This search finds the share of Br replaced by Cl for which Sc2PBr3 (P4/mmm) reaches a mean nearest-neighbour distance of 2.66 Å, with a tolerance of 0.01 Å. Runs use PET-MAD-S 1.6 in UPET. Runs are possible only at 0, 33.3, 66.7 and 100 %.

At 33.3 %, the result is 2.61 Å. The value is below target. To find the direction, the next run is at 0 %: 2.66 Å. This is close enough to 2.66 Å. The search is complete.